**Exercise: finding a target minimum direct gap among crystals that contain phosphorus**

Which of 8 crystals that contain phosphorus has a minimum direct gap of 1.1 eV, to within 0.1 eV? The minimum direct gap is calculated for one candidate at a time, with PBEsol+SOC in VASP. Structural relaxation was done beforehand, with PBEsol. For every candidate, the mean atomic mass is already known and is given in the following table.

| candidate | structure | mean atomic mass (u) |
|---|---|---|
| BaCd2P2 | P-3m1 | 84.8 |
| AlP | wurtzite | 29.0 |
| NaAsPI | P4mm | 63.9 |
| Al3AsP2 | P3m1 | 36.3 |
| BaMg2P2 | P-3m1 | 49.6 |
| Ga3AsP2 | P3m1 | 57.7 |
| AlInP2 | P-4m2 | 50.9 |
| GaBSbP | P3m1 | 58.3 |

In earlier results for crystals that contain phosphorus, crystals with a higher mean atomic mass have usually had a smaller minimum direct gap. The search makes use of this trend.

Our first candidate, AlInP2, gives 1.6 eV.

This is too high, so the next candidate should have a higher mean atomic mass: NaAsPI, with 63.9 u. It gives 1.1 eV.

The target of 1.1 eV is met within the tolerance, so this is the crystal we wanted.